Target Young's modulus search in crystals of space group I4/mmm that contain rhodium

Which of 8 crystals of space group I4/mmm that contain rhodium has a Young's modulus of 161.93 GPa, within 4.00 GPa? The Young's modulus is calculated with PET-OMat-S in UPET, one candidate at a time. Each candidate's formation energy, known from earlier calculations, is shown in the table.

```
candidate,formation energy (eV/atom)
NiAgRh2,0.271
Ni2Cu2Rh,0.088
Mg2Ni4RhRuC2,-0.180
Al4Co2RhRu,-0.745
Mg2CoNi4RhC2,-0.180
Co2Rh2Ru,0.054
Mg2MnNi4RhC2,-0.174
Mg2FeNi4RhC2,-0.166
```

Earlier results for crystals of space group I4/mmm that contain rhodium show that those with a higher formation energy mostly have a lower Young's modulus. This guides the choice.

With Mg2Ni4RhRuC2 as the starting point, the result is 221.40 GPa. With the value too high, Ni2Cu2Rh is tried next for its higher formation energy of 0.088 eV/atom. Result: 172.77 GPa. Above target, so the search moves to a higher formation energy: NiAgRh2 at 0.271 eV/atom gives 163.37 GPa. With a result matching 161.93 GPa, this crystal is the one looked for. It took three runs.